Which of the crystals that contain zinc has the wanted elastic constant C33?

We looked for a crystal among 13 crystals that contain zinc whose elastic constant C33 is 283.60 GPa, with a tolerance of 9.00 GPa. Each candidate was calculated in turn with PBEsol in Quantum ESPRESSO 7.5. Here are the mean nearest-neighbour distances of all the candidates, as found in earlier calculations.

| candidate | structure | mean nearest-neighbour distance (Å) |
|---|---|---|
| Mg2ZnCdO4 | R-3m | 2.150 |
| MgZnSe2 | R-3m | 2.664 |
| ZnCd3S4 | P-4m2 | 2.455 |
| Zn3CdO4 | R-3m | 2.164 |
| Zn3CdSeS3 | R3m | 2.370 |
| Mg2ZnO3 | I4/mmm | 2.106 |
| ZnBeSe2 | P3m1 | 2.281 |
| KZnAs | P6_3/mmc | 2.782 |
| ZnS | R3m | 2.318 |
| ZnGeN2 | R3m | 1.872 |
| CaZn2As2 | P-3m1 | 2.595 |
| ZnHgS2 | P3m1 | 2.375 |
| Zn2BeSeS2 | P3m1 | 2.228 |

Earlier results for crystals that contain zinc show that those with a larger mean nearest-neighbour distance mostly have a lower elastic constant C33. We used this to guide which candidate to try.

1. We started with Zn3CdSeS3, which gives 120.66 GPa.
2. That falls short of the target. Moving to a smaller mean nearest-neighbour distance, we tried ZnGeN2 at 1.872 Å, which gives 321.60 GPa.
3. Since this is too high, the next candidate should have a larger mean nearest-neighbour distance. We chose Mg2ZnCdO4 (2.150 Å) and got 296.35 GPa.
4. A linear estimate based on the last two results gives a mean nearest-neighbour distance of about 2.290 Å. Of the remaining crystals, ZnBeSe2 is closest at 2.281 Å, and its result is 156.21 GPa.
5. A straight line through the last two results puts the target at a mean nearest-neighbour distance of about 2.162 Å. Of the candidates left, Zn3CdO4 comes nearest (2.164 Å), and it gives 281.84 GPa.

That does it. Zn3CdO4 comes out at 281.84 GPa, and we reached the target of 283.60 GPa in five runs.